## Finding, among crystals of space group Pmmn that contain germanium, a crystal that meets a required maximum atomic spin moment

The task is to find one of 9 crystals of space group Pmmn that contain germanium whose maximum atomic spin moment is 3.77 μB, within 0.09 μB. The maximum atomic spin moment is obtained from calculations with PBE in VASP, made for a single candidate at a time. As a starting point, the following table lists the volume per atom for each candidate, as known from earlier calculations.

| candidate | volume per atom (Å³) |
|---|---|
| Rb3Cr2HgGe2 | 37.4 |
| Zr2HfMn2Ge6 | 17.0 |
| Lu2NiPdGe2 | 17.9 |
| Cs3CoGe4 | 36.4 |
| SrFe2Ge2 | 18.4 |
| Zr3Mn2Ge6 | 17.1 |
| Ni6Mo2Ge3 | 12.8 |
| Ni2GeAs | 14.3 |
| K3CoGe4 | 29.8 |

The candidates are chosen with a rule drawn from earlier results for crystals of space group Pmmn that contain germanium, in which those with a larger volume per atom have mostly shown a larger maximum atomic spin moment.

Taking SrFe2Ge2 as the first candidate, we obtain a maximum atomic spin moment of 2.19 μB. As the last result is too low, we move to K3CoGe4, whose volume per atom is larger at 29.8 Å³, and obtain 0.60 μB. Contrary to the rule of thumb, K3CoGe4 takes the result further from the target, which shows that the volume per atom is not the only factor at work. We continue the search all the same. To raise the result, a crystal with a larger volume per atom is chosen, namely Rb3Cr2HgGe2 at 37.4 Å³, and it yields 3.76 μB. Rb3Cr2HgGe2 meets the target with 3.76 μB, after three runs in all.